Cu (hcp): adjusting strain along [11-20] under uniaxial stress to reach a given minimum optical phonon frequency

Target: a minimum optical phonon frequency of 94.10 cm⁻¹ for Cu (hcp), to within 0.30 cm⁻¹, by varying the strain along [11-20] under uniaxial stress. Calculations were done with PBE in SIESTA. We can carry out calculations at 0, +1, +2 and +3 %, and at no other settings.

The first run, at 0 %, gives 82.40 cm⁻¹. The opening run used the end setting and fell short. Only one side of the range is left to try, so the next run uses +1 %, giving 93.28 cm⁻¹. That step went the right way but not far enough, so we moved on to +2 %, which gives 93.96 cm⁻¹. That is within the tolerance of the target, so the search stops here.